MgMnSeO (Cm): choice of biaxial strain in the (010) plane for a target volume per atom

Question: which biaxial strain in the (010) plane brings the volume per atom of MgMnSeO (Cm) to 15.349 Å³, within 0.030 Å³? Method: PBE in VASP. Runs are available only at -1, 0, +1 and +2 %.

Starting at −1 % gives a value of 15.132 Å³. The value so far is too low. It is known that stretching a crystal usually gives it more volume. The next setting is therefore +1 %. It gives 15.545 Å³.

A straight line through the last two runs reaches the target at about +0.1 %. The nearest available setting is 0 %. It gives 15.350 Å³. This lies close enough to the target of 15.349 Å³. The search stops after three runs.

Each run from the text above appears in the following table. Rows follow the order of the runs.

| strain (%) | volume per atom (Å³) |
|---|---|
| −1 | 15.132 |
| 1 | 15.545 |
| 0 | 15.350 |